For BaFeCoAs2 (I-4m2), we seek the biaxial strain in the (001) plane giving an in-plane stress of -1.46 GPa, with a tolerance of 0.20 GPa, from PET-OMat-S calculations carried out in UPET 0.3.1. Calculations are available only at -2, -1, +1 and +2 %.

The calculation at +1 %, the starting point, gives 1.32 GPa. It is known that more stretching needs more tensile stress. As the result was too high, the search moved to -1 % and obtained -0.60 GPa.

A straight line through the two most recent points meets the target near -1.9 %. The run at -2 %, the nearest possible setting, yields -1.57 GPa. The target of -1.46 GPa is thus met within the tolerance, and the search stops here.

The following table summarizes all runs in the order in which they were carried out.

```
strain (%)  in-plane stress (GPa)
1                            1.32
-1                          -0.60
-2                          -1.57
```